**Which of the crystals of space group I4/mmm that contain molybdenum has the wanted longitudinal speed of sound?**

This search covers 9 crystals of space group I4/mmm that contain molybdenum. The target is a longitudinal speed of sound of 6.2 km/s, within 0.1 km/s. We run PET-MAD-S 1.6 in UPET 0.3.1 for one candidate at a time.

The table below shows the mean nearest-neighbour distance for each candidate. These values come from earlier calculations.

| candidate | mean nearest-neighbour distance (Å) |
|---|---|
| Nb2Mo3 | 2.758 |
| Ti3MoC4 | 2.160 |
| Ta2Mo5 | 2.742 |
| Ti2MoCN2 | 2.122 |
| Pd3Mo | 2.726 |
| TiMo2 | 2.709 |
| Nb4WMo3 | 2.794 |
| NbMo2 | 2.746 |
| Al4CuMo | 2.580 |

Earlier results for crystals of space group I4/mmm that contain molybdenum show a pattern. Those with a larger mean nearest-neighbour distance mostly have a lower longitudinal speed of sound. This guides our choice.

We start with TiMo2. Its longitudinal speed of sound comes out as 5.6 km/s. The result is too low, so we go to a smaller mean nearest-neighbour distance. The next candidate is Al4CuMo (mean nearest-neighbour distance 2.580 Å). We get 6.2 km/s. The search ends here, after two runs. This is the crystal we looked for.